## Matching a wanted minimum direct gap within crystals of space group R3m

We search 12 crystals of space group R3m for a minimum direct gap of 3.455 eV, within 0.080 eV. Each candidate is calculated in turn with optB88-vdW in VASP. Before these calculations, the structures were relaxed with a different method, PBE.

Each candidate is listed below with its known mean atomic mass.

```
candidate    mean atomic mass (u)
SiSn                         73.4
LiCuHBr                      37.8
SiC                          20.0
Al3GaInAs5                   64.0
SiGe                         50.4
GeSnTeSe                     99.5
MgZn2Cd2S5                   54.0
Ti2Pt2SiGe                   97.8
MgZn2Cd2Te5                 101.8
Al7Sb3As4                    61.0
GeSnSe2                      87.3
SnPbSeS                     109.2
```

In earlier results for crystals of space group R3m, the mean atomic mass and the minimum direct gap mostly move in opposite directions. A higher mean atomic mass thus points to a smaller minimum direct gap. This guides the choice. We start with Al7Sb3As4. The calculated minimum direct gap is 0.490 eV. The result is too low. We turn to a lower mean atomic mass and choose SiC (20.0 u). It yields 3.409 eV. This meets the target of 3.455 eV, so the search ends here.